The task is to find, among 10 crystals of three elements, one with a minimum direct gap of 9.1 eV to within 0.1 eV. Candidates are calculated one by one with G0W0@PBEsol in VASP. Structural relaxation had been carried out earlier with PBEsol. The mean atomic mass of each candidate is already known and is listed below.

```
candidate         structure  mean atomic mass (u)
KLiTe                P4/nmm                    58
ScInN2               P4/mmm                    47
InB3N4                P-43m                    25
MgZnO2                 Pmm2                    30
KLiS2              P6_3/mmc                    28
ScAlO3             P6_3/mmc                    24
Li3PO4               Pmn2_1                    14
Ga3AlAs4              P-4m2                    67
KLaS2                  R-3m                    61
BaLiH3     cubic perovskite                    29
```

Earlier results for crystals of three elements show that those with a higher mean atomic mass mostly have a smaller minimum direct gap. This guides the choice of candidate.

The first candidate is Ga3AlAs4, with a minimum direct gap of 1.5 eV. With the result below the target, Li3PO4 follows, having a mean atomic mass of 14 u, which is lower. Its result is 9.1 eV. This crystal meets the target within the tolerance and is the one sought, found after two runs.